Among 12 crystals that contain germanium, the aim is one with a volume per atom of 13.12 Å³, give or take 0.50 Å³. The volume per atom is calculated with PBE in VASP for one candidate after another. The table below lists the mean atomic mass of each candidate, known beforehand.

```
candidate            mean atomic mass (u)
Sr2Ca2Fe4Ge3 (Cmcm)                 63.33
GeSn3O4 (P4/mmm)                    61.59
Si3Ge4Sn3 (Cm)                      73.09
YScSiGeO7 (P1)                      31.51
BaIn2Co4Ge4 (I-42m)                 81.20
TaWGe (P3m1)                       145.81
NiIrRu2Ge2 (P-4m2)                  99.72
Ge2As2Te3S2 (Cm)                    82.45
Mn3Co4Ge4 (Immm)                    62.82
TiNiGe2 (Pmn2_1)                    62.95
HfTi2GeO8 (Cm)                      39.57
Mn2Ni2SiGe (Pmc2_1)                 54.66
```

Previous results offer a hint for crystals that contain germanium: where the mean atomic mass is higher, the volume per atom is mostly larger too.

1. Starting with Si3Ge4Sn3, the calculation gives 26.18 Å³.
2. Above the target, then. Next in line is YScSiGeO7, chosen for its lower mean atomic mass of 31.51 u, and it gives 12.98 Å³.

This crystal fits, and the search ends here.